This section determines the biaxial strain in the (11-20) plane required for MgAlGaO4 (R3m) to reach a volume per atom of 10.57 Å³ within 0.02 Å³. All runs were performed in VASP at the PBEsol level. Only the settings -1.2, 0, +1.2 and +2.4 % can be used for the runs.

At 0 %, the first calculation yielded 10.34 Å³.

As the result is too low and stretching a crystal usually gives it more volume, the search was moved accordingly. With +2.4 %, 10.58 Å³ was obtained.

The target of 10.57 Å³ is thereby met within the tolerance, and the search was stopped.